# A wanted mean nearest-neighbour distance for SrEuTeSe (R3m): finding the right strain along [0001] under uniaxial stress

In this example, the strain along [0001] under uniaxial stress is sought at which the mean nearest-neighbour distance of SrEuTeSe (R3m) reaches 3.158 Å, within 0.001 Å. The question is answered by calculations with MACE-MPA-0 in MACE. Calculations can be run only at the following settings: -4.5, -3, -1.5 and 0 %.

First, the calculation is run at -4.5 %, giving 3.153 Å.

So far the result is too low. It is known that stretching a crystal usually moves its atoms apart. Accordingly, -1.5 % is tried next, and 3.162 Å is obtained.

From the last two runs, a straight line gives about -2.8 % for the target. The closest available setting, -3 %, is chosen, and 3.157 Å is found.

The result is close enough to the target, 3.158 Å, and no further runs are needed. In total, three runs were made.

The table below summarises the runs described above, listed in the order in which they were performed.

\begin{tabular}{lr}
\hline
strain (\%) & mean nearest-neighbour distance (Å) \\
\hline
-4.5 & 3.153 \\
-1.5 & 3.162 \\
-3 & 3.157 \\
\hline
\end{tabular}